Objective: find the pressure at which the volume per atom of Sr2TiSnO6 (P4/mmm) reaches 12.12 Å³, within 0.03 Å³. Method: PBEsol calculations in VASP. The set of permitted settings is 0, 2, 4 and 8 GPa. Runs outside this set are not possible.

The first run, at 0 GPa, gives 12.64 Å³. Value so far: too high. Known behaviour: pressure lowers the volume per atom. Next setting: 2 GPa, result 12.50 Å³. A straight line through the last two runs reaches the target at about 7.4 GPa. The nearest available setting is 8 GPa, which gives 12.11 Å³. This satisfies the tolerance, so no further runs are needed. Total: three runs.